**Search over shear strain between [001] and [110] for a given mean nearest-neighbour distance of AlNi6Cu (P4/mmm)**

For AlNi6Cu (P4/mmm), the mean nearest-neighbour distance depends on the shear strain between [001] and [110]. Runs with PBEsol in VASP find the shear strain between [001] and [110] that gives 2.427 Å, within 0.002 Å. Calculations can be done at 0, +1.8, +3.6 and +5.4 % and at no other setting.

The search starts at 0 %. The result is 2.470 Å. The first run used a setting at one end of the range. Its value was too high. Only settings on one side remain. The next run uses +1.8 %. It gives 2.457 Å. A straight line through the last two runs reaches the target at about +6.0 %. The nearest available setting is +5.4 %. It gives 2.426 Å. This lies within the tolerance. The search is complete after three runs.